Here is our question. Which of 14 crystals with the cubic perovskite structure has an elastic constant C12 of 34 GPa, within 3 GPa? We calculate the elastic constant C12 for one candidate at a time, using PET-MAD-S 1.6 in UPET. We already know the volume per atom for every candidate from earlier calculations. Here they are.

\begin{tabular}{lr}
\hline
candidate & volume per atom (Å³) \\
\hline
MoPbO3 & 12.7 \\
KTaO3 & 12.7 \\
KTaSe3 & 26.2 \\
CsPbF3 & 22.5 \\
LiCdF3 & 16.3 \\
BaNbO3 & 13.8 \\
NaMoS3 & 21.3 \\
KBaF3 & 20.2 \\
AgHgH3 & 11.6 \\
SrHfO3 & 13.9 \\
CaTiO3 & 11.4 \\
CsScBr3 & 32.1 \\
CsSnF3 & 21.1 \\
KTaS3 & 22.7 \\
\hline
\end{tabular}

We can use earlier results for crystals with the cubic perovskite structure. In these, a larger volume per atom usually comes with a lower elastic constant C12. So the volume per atom helps us choose.

We start with MoPbO3. The calculation gives 149 GPa.

The result is above what we want. We turn to CsScBr3, which has a larger volume per atom of 32.1 Å³. Its calculation gives 15 GPa.

The value lies below the target. The next candidate should have a smaller volume per atom. KTaSe3 has 26.2 Å³, and it gives 35 GPa.

Here we have found the crystal we were looking for. No more candidates need checking.